Runs with WC in GPAW are used to find the thickness of a film with (100) faces that brings the ionisation energy of TiO2 (rutile) to 7.600 eV, within 0.020 eV. The structures were relaxed beforehand with r2SCAN. The choice is limited to 4.6, 6.9, 9.2 and 11.5 Å, since runs are possible only there.

A first run at 4.6 Å yields 7.952 eV.

At the first setting, which lies at one end of those available, the value is too high. It follows that the next candidate is 9.2 Å. This run gives 7.657 eV.

The target is still further on, so 11.5 Å comes next. It gives 7.600 eV.

The result is within the tolerance, and no further run is needed.